### Finding the strain along [010] under uniaxial stress that gives Ta3VN4O4 (Cm) a chosen volume per atom

The question now is at which strain along [010] under uniaxial stress the volume per atom of Ta3VN4O4 (Cm) reaches 12.901 Å³, to within 0.020 Å³. I answer it with PBEsol calculations in Quantum ESPRESSO. The runs I have available cover -3, -1.5, 0, +1.5 and +3 % and nothing in between.

At 0 % I obtain 12.870 Å³. The current result is too low. I use the fact that stretching a crystal usually gives it more volume, so +1.5 % is the natural next step. It gives 12.950 Å³. I cannot reach 12.901 Å³ with the settings available. The neighbours 0 % and +1.5 % bracket it without either being within the tolerance. My best choice is 0 %, with 12.870 Å³, and a straight line between the two results suggests about +0.6 %.